**Finding the biaxial strain in the (0001) plane that gives AlP (wurtzite) a desired volume per atom**

The question addressed here is at which biaxial strain in the (0001) plane the volume per atom of AlP (wurtzite) reaches 20.994 Å³, within 0.040 Å³, and it is answered by GFN1-xTB calculations in tblite 0.8.0. Calculations are available only at -2.25, -1.5, -0.75 and 0 %, so the answer can be given only in terms of these settings.

A first calculation at -0.75 % gives a value of 21.261 Å³. The value obtained so far is too high, and since stretching a crystal usually gives it more volume, the next run was placed at -2.25 %, which gave 20.781 Å³. Drawing a straight line through the two most recent runs places the target at roughly -1.58 %, so the next run is made at the nearest available setting, -1.5 %, and gives 21.021 Å³. This lies within the tolerance of the target, and the search therefore ends here.